The question is which biaxial strain in the (001) plane brings the volume per atom of MgZnS2 (Cm) to 21.33 Å³, within 0.05 Å³. Calculations with r2SCAN in VASP 6.6.1 answer it. The available settings are -1.2, 0, +1.2 and +2.4 %. No others can be run.

The first run, at +2.4 %, gives 21.67 Å³.

The value so far is too high. It is known that stretching a crystal usually gives it more volume. This points to 0 %. The run there gave 21.05 Å³.

Fitting a straight line to the last two points puts the target at about +1.1 %. The run at +1.2 %, the nearest option, gives 21.36 Å³.

This is within the tolerance. The search ends.